Here's the question. At what pressure does the lattice parameter c of Al4Cu (Ccce) reach 5.335 Å, within 0.009 Å? We answer it with PBEsol calculations in the unnamed plane-wave code. The choices are 0, 2.5, 5, 7.5 and 10 GPa. Those are the only settings we can run.

Start with 7.5 GPa. It comes out at 5.373 Å. So far the value is too high. We know that pressure usually shortens the lattice parameters. So the next setting is 10 GPa. It gives 5.337 Å. This one is within the tolerance. So we are finished. It took two runs.